For Au3Pd (I4/mmm) we seek the strain along [001] under uniaxial stress that brings its Fermi velocity to 9.82 ×10⁵ m/s, allowing a tolerance of 0.01 ×10⁵ m/s. The calculations are run with r2SCAN in VASP 6.6.1. The calculations can be carried out only at the following settings: -1.5, -0.75, 0, +0.75 and +1.5 %.

The first run, at −0.75 %, gives 9.85 ×10⁵ m/s. Too high so far. To learn which way the value moves, we add a run at −1.5 %, which yields 9.96 ×10⁵ m/s.

The direction was wrong, so 0 %, on the opposite side, comes next, giving 9.78 ×10⁵ m/s. Between −0.75 % and 0 % there are no further settings, and although their results straddle 9.82 ×10⁵ m/s, neither is close enough. We report −0.75 % as the closest, at 9.85 ×10⁵ m/s. Drawing a straight line between the two results, the target would be met at about −0.43 %.

For reference, the following table gathers every run made in this exercise, in the order performed.

```
strain (%)	mean Fermi velocity (×10⁵ m/s)
-0.75	9.85
-1.5	9.96
0	9.78
```